Among 10 crystals that contain sulfur, you look for a band gap of 0.46 eV, with a tolerance of 0.10 eV. The calculations run one by one in Elk 10.4.9 with WC. You start from structures that were already relaxed with PBE. The mean atomic mass is known for all candidates and appears in the following table.

```json
[
  {"candidate": "Al2CS", "structure": "R3m", "mean atomic mass (u)": 24.51},
  {"candidate": "CaTiSO2", "structure": "P4/mmm", "mean atomic mass (u)": 30.40},
  {"candidate": "ZnCd2SeS2", "structure": "P3m1", "mean atomic mass (u)": 72.22},
  {"candidate": "Li3SI", "structure": "R3", "mean atomic mass (u)": 35.96},
  {"candidate": "Ag3SI", "structure": "R3", "mean atomic mass (u)": 96.51},
  {"candidate": "Li2CdSiS4", "structure": "I-4", "mean atomic mass (u)": 35.33},
  {"candidate": "Cd2Hg2SeS3", "structure": "P3m1", "mean atomic mass (u)": 100.14},
  {"candidate": "TeS3", "structure": "Im-3m", "mean atomic mass (u)": 55.95},
  {"candidate": "Cs2BaHfS4", "structure": "P-3m1", "mean atomic mass (u)": 88.73},
  {"candidate": "Yb4SO3", "structure": "Pm-3m", "mean atomic mass (u)": 96.53}
]
```

Earlier results for crystals that contain sulfur show that a higher mean atomic mass mostly goes with a smaller band gap. We use this to choose the next candidate.

1. The search begins with Yb4SO3. The calculation yields a band gap of 0.00 eV.
2. Since the value falls short of the target, Cs2BaHfS4 comes next, with a lower mean atomic mass of 88.73 u. It gives 0.00 eV.
3. That is too low, so the next candidate has a lower mean atomic mass: ZnCd2SeS2, with 72.22 u. It gives 0.46 eV.

That matches the target of 0.46 eV, and the search ends after three runs.